This section seeks the pressure at which Ga4C (P-43m) attains a change in volume per atom of −6.2 %, to within 0.3 %, using LDA as implemented in Quantum ESPRESSO 7.5. Calculations are available only at 2, 4, 6 and 8 GPa, so the answer can be given only in terms of these settings.

At 8 GPa, the initial run produces −7.7 %. The opening run used a setting at the limit of the range, and its value turned out to be too low. This left only one side of the range open, so the search moved on to 4 GPa, where the value was −4.3 %. A linear estimate based on the last two runs puts the target near 6.2 GPa. Since the closest setting available is 6 GPa, the run is made there, with a result of −6.1 %. This lies within the tolerance of the target, and the search therefore ends here.